This search concerns GaN (zinc blende): which uniaxial strain along z brings its band gap to 2.04 eV, within 0.01 eV? Each run is a calculation with LDA in the unnamed code. The runs are restricted to the settings -3, -2.5, -2, -1.5, -1, -0.5, 0, +0.5, +1, +1.5, +2, +2.5 and +3 %. Intermediate values cannot be computed.

The search begins at 0 %, with a result of 1.96 eV. This is too low. One run does not show which direction to take, so a second run is made at -1.5 %. It gives 2.01 eV. A linear estimate through the two latest runs gives about -2.40 %. The run at the nearest setting, -2.5 %, yields 2.04 eV. The run at -2.5 % gives 2.04 eV, which meets the target. Three runs were needed in total.